Goal of this workflow: an in-plane stress of -0.801 GPa (within 0.100 GPa) for LiCl (rock salt), reached by adjusting the biaxial strain in the (001) plane. Each run is an r2SCAN calculation in GPAW 26.7.0. Calculations are possible at -2, -1, +1 and +2 %, and at no other settings.

The first run, at +2 %, gives 1.282 GPa. We know that more stretching needs more tensile stress. With the current value too high, the workflow steps to +1 % and obtains 0.687 GPa.

Still short of the target after a step in the right direction. At -1 %, further along, the value is -0.781 GPa. Since the value is within the tolerance, the workflow stops at this point.

Here is the full list of runs described above, from first to last.

```
strain (%),in-plane stress (GPa)
2,1.282
1,0.687
-1,-0.781
```